I look for the biaxial strain in the (0001) plane at which the strain normal to the plane of SiC (wurtzite) comes to -0.222 %, within 0.030 %, using PBE in GPAW 26.7.0. I can give results for -1.5, -0.75, +0.75 and +1.5 % only, since these are the settings at which runs are possible.

The first run, at -0.75 %, gives 0.148 %. Because a crystal that is stretched in a plane usually gets thinner across it and the current value is too high, the next setting to try is +1.5 %. It gives -0.280 %. The runs at -0.75 % and +1.5 % lie on either side of the target, so I go to +0.75 % between them and obtain -0.142 %. No setting meets the tolerance. The target of -0.222 % lies between the results for +0.75 % and +1.5 %, which are neighbours, but neither is close enough. The closest is +1.5 % with -0.280 %, and a straight line between the two results reaches the target at about +1.18 %.